Aim: find among 13 crystals that contain oxygen one whose volume per atom is 16.5 Å³, within 0.2 Å³. Candidates are run one by one with AM05 in VASP 6.6.1.

For guidance, the known mean atomic mass of each candidate:

| candidate | mean atomic mass (u) |
|---|---|
| BaO2 (Pnma) | 56.4 |
| GeAsO3 (Fm-3m) | 39.1 |
| Na2TiMoO6 (P4/mmm) | 28.6 |
| Hf4SiGeSn2O16 (Pmmm) | 54.5 |
| LaAuO2 (Pnnm) | 92.0 |
| Sr2ZrTiO6 (I4/m) | 41.0 |
| NbGaPb2O6 (P4/mmm) | 67.3 |
| Ba2GeO4 (I4/mmm) | 58.8 |
| Ba2ZrTiO6 (Fm-3m) | 51.0 |
| TiO (P-62m) | 31.9 |
| TiVO4 (I-4m2) | 27.1 |
| LaCoO3 (cubic perovskite) | 49.2 |
| CaO (rock salt) | 28.0 |

Among crystals that contain oxygen, a higher mean atomic mass has mostly gone with a larger volume per atom in earlier results. The search uses this as a guide. Starting with NbGaPb2O6: 12.5 Å³. Too low. Moving to a higher mean atomic mass, we try LaAuO2 (92.0 u), which gives 16.7 Å³. LaAuO2 meets the target with 16.7 Å³, after two runs in all.